Our question concerns In3Ni2Au (Cmmm): for which strain along [010] under uniaxial stress is its mean nearest-neighbour distance equal to 2.685 Å, within a tolerance of 0.001 Å? We answer it by calculation, using VASP 6.6.1 with PBE. Only the settings -1, 0, +1 and +2 % are available for the calculations.

The first run, at 0 %, gives 2.695 Å. The value so far is too high. We know that stretching a crystal usually moves its atoms apart, so the next setting to try is -1 %. It gives 2.685 Å. This is within the tolerance of the target, so the search ends here after two runs.